Target: a Debye temperature of 616.85 K, within 20.00 K. Candidates: 16 crystals that contain gallium. Method: SevenNet-l3i5 in SevenNet, one candidate per run. Previous calculations provide the following mean nearest-neighbour distance for the candidates.

| candidate | structure | mean nearest-neighbour distance (Å) |
|---|---|---|
| Na3Ga2In3N6 | P-6 | 2.050 |
| GdAlGa2O6 | Cm | 1.886 |
| BaSr5GaBiO2 | P4/mmm | 2.824 |
| AlGa2P3 | I-4m2 | 2.377 |
| Ga4SbAsP2 | Pmm2 | 2.446 |
| Ca3Al2GaSb | Imm2 | 2.873 |
| AlGaI6O18 | P3 | 1.846 |
| Ga2In2SbN3 | P1 | 2.100 |
| Al2Ga3AsP4 | Imm2 | 2.388 |
| Al4GaSb3P2 | R3m | 2.517 |
| Nb3Ga2W3 | R32 | 2.616 |
| AlGa2InO6 | R3 | 1.949 |
| YSc4GaN6 | P2/m | 2.238 |
| Ga2O3 | R-3c | 1.951 |
| GaCuAgPt | Pmmm | 2.657 |
| Al2Ga2GeO8 | Cm | 1.844 |

Earlier results for crystals that contain gallium show that those with a larger mean nearest-neighbour distance mostly have a lower Debye temperature. This guides the choice of candidates. Run 1: Na3Ga2In3N6, with a Debye temperature of 335.11 K. Since the value is below the target, the search moves to a smaller mean nearest-neighbour distance. Al2Ga2GeO8, at 1.844 Å, yields 622.08 K. This matches 616.85 K within the tolerance. The search ends here.